**Screening of crystals that contain aluminium for a target band gap**

A band gap of 7.5 eV, within 0.2 eV, is the target for a search among 8 crystals that contain aluminium. Each candidate is calculated in turn with HSE06@PBE in GPAW. The calculations were performed on structures relaxed in advance with LDA.

The table below lists the known mean atomic mass of each candidate.

| candidate | mean atomic mass (u) |
|---|---|
| LiAlH2CO5 (Imma) | 13 |
| Al2GaInSe6 (R3) | 71 |
| Al2O3 (R3m) | 20 |
| AlP (wurtzite) | 29 |
| Al2Ga3As5 (Cm) | 64 |
| Al4InBN6 (P3m1) | 26 |
| AlGa6InAs8 (I-42m) | 72 |
| NbAlPb2O6 (Pmm2) | 63 |

For crystals that contain aluminium, earlier results indicate that the band gap is mostly smaller where the mean atomic mass is higher. Candidates are chosen accordingly.

Calculation of the first candidate, AlP, yields 2.7 eV. With the result too low, LiAlH2CO5 is calculated next, as its mean atomic mass of 13 u is lower. The value obtained is 7.5 eV. The crystal sought is thereby found, and no further candidates are examined.